For Na2Zn2O3 (P2_1/c), the task is to tune the biaxial strain in the (100) plane until the density is 4.233 g/cm³ to within 0.010 g/cm³. The calculations were done with r2SCAN in VASP. Runs are limited to -3.6, -2.4, -1.2 and 0 %, and no other settings are available.

Starting at 0 %, the result is 4.193 g/cm³. As the value is too low and stretching a crystal usually lowers its density, the search shifts to -1.2 %. That run gave 4.256 g/cm³. That's where the search stops, with no setting inside the tolerance. The target, 4.233 g/cm³, lies between what -1.2 % and 0 % give, and those two are neighbours. -1.2 % is the closer of the pair at 4.256 g/cm³, and linear interpolation puts the crossing near -0.8 %.